### Finding the biaxial strain in the (001) plane at which Fe4AsP (P4mm) attains a chosen volume per atom

At what biaxial strain in the (001) plane does Fe4AsP (P4mm) reach a volume per atom of 12.195 Å³, within 0.030 Å³? I addressed this with a series of SevenNet-0 calculations in SevenNet. Calculations can be carried out only at the following settings: -2.4, -1.2, 0, +1.2 and +2.4 %.

I started the search at 0 %, which gave 12.027 Å³. The value obtained so far was too low. Since stretching a crystal usually gives it more volume, I chose +1.2 % as the next setting, which gave 12.200 Å³. With this value inside the tolerance, I stopped the search after two runs in total.